Finding a crystal with a given volume per atom among crystals that contain calcium

The task is to find, among 13 crystals that contain calcium, one with a volume per atom of 25.7 Å³ to within 0.6 Å³. I run PBEsol in the unnamed plane-wave code for one candidate after another. I start from the known mean atomic mass of the candidates, listed here.

| candidate | structure | mean atomic mass (u) |
|---|---|---|
| CaGa2 | P6_3/mmc | 59.8 |
| CaGe2Sn2 | P-3m1 | 84.6 |
| Ca2ZnCdO4 | Pmm2 | 40.2 |
| Ca2LiPt | R3m | 70.5 |
| Ca3Ta2O8 | R-3m | 46.9 |
| CaPt2P2 | I4/mmm | 98.4 |
| Ca2MgHg3O6 | C2/m | 66.9 |
| CaMg2ZnCd2O6 | Cm | 39.6 |
| CaCuS2 | P4/mmm | 41.9 |
| Ba2CaZr3O9 | Cmmm | 48.8 |
| CaTeO4 | Cmcm | 38.6 |
| Ca2Cr2O5 | Pbam | 29.3 |
| Ca2LiOsO6 | Fm-3m | 37.3 |

I choose the next candidate using a trend seen earlier for crystals that contain calcium: where the mean atomic mass is higher, the volume per atom is mostly larger as well.

My first run is for CaTeO4, and the result is 15.2 Å³. The result is below the target. Next is CaGe2Sn2, with a higher mean atomic mass of 84.6 u, which gives 25.4 Å³. With this crystal the search is complete after two runs.